Among 11 crystals that contain barium, a crystal with a band gap of 1.3 eV, to within 0.2 eV, was sought. Candidates were calculated one after another with HSE06@PBE, using GPAW 26.7.0. Before these calculations, the structures were relaxed with PBEsol. Values of the mean atomic mass, already known for every candidate, are given in the table below.

```
candidate                  mean atomic mass (u)
Ba2ZnSb2 (Ibam)                          116.71
Ba5Br8Cl2 (P4/n)                          93.12
Ba2InSbSe5 (Cmc2_1)                      100.68
Ba2LaAg5Se6 (C2/m)                       101.91
Ba2CaMoO6 (Fm-3m)                         50.67
BaCaC2O6 (R-3m)                           29.74
BaZrO3 (cubic perovskite)                 55.31
Ba5As3H (P6_3/mcm)                       101.38
Ba2TaBiO6 (Fm-3m)                         76.06
BaSnO3 (R-3)                              60.81
Ba3Hf2SnO9 (P-3m1)                        68.78
```

Earlier work on crystals that contain barium had shown a general tendency for a higher mean atomic mass to accompany a smaller band gap, and the search followed this tendency.

The search began with Ba5Br8Cl2, which gave a band gap of 5.5 eV. Being too high, the result led to the choice of Ba2ZnSb2, a crystal with a higher mean atomic mass of 116.71 u, which yielded 0.8 eV. As the value fell short of the target, the next candidate was Ba5As3H, whose mean atomic mass was lower at 101.38 u. The result was 1.1 eV. This result identified the crystal that had been sought, after three runs.